At which biaxial strain in the (001) plane does the maximum zone-centre phonon frequency without LO shift of AlGa3P4 (P-43m) come to 411.3 cm⁻¹, within 2.0 cm⁻¹? We answer this with PET-OMAD-S calculations in UPET 0.3.1. Calculations are available only at -3, -1.5, 0, +1.5 and +3 %.

The first run, at 0 %, gives 419.9 cm⁻¹. The result lies above the target. To establish the direction, a second run at -3 % is needed, and it gives 444.0 cm⁻¹. A straight line through the two most recent points meets the target near +1.1 %. The run at +1.5 %, the nearest possible setting, yields 412.1 cm⁻¹. The target of 411.3 cm⁻¹ is thus met within the tolerance, and the search stops here.